For SrSnO3 (cubic perovskite), the pressure was sought at which the minimum direct gap equalled 4.7 eV to within 0.1 eV. All runs used HSE06@PBE in GPAW 26.7.0. The crystal structures had been relaxed with r2SCAN beforehand. The calculations could be set up at 0, 2.5, 5 and 10 GPa and at no other settings.

The starting point was 0 GPa. The result was 3.9 eV.

The search started from an end setting, where the value was found to be too low. This left settings on one side only. 2.5 GPa followed and yielded 4.1 eV.

A straight line through the last two runs reached the target at about 10.0 GPa. The nearest available setting was 10 GPa, which gave 4.7 eV.

This satisfied the target value, 4.7 eV, within the tolerance. The search was stopped after three runs.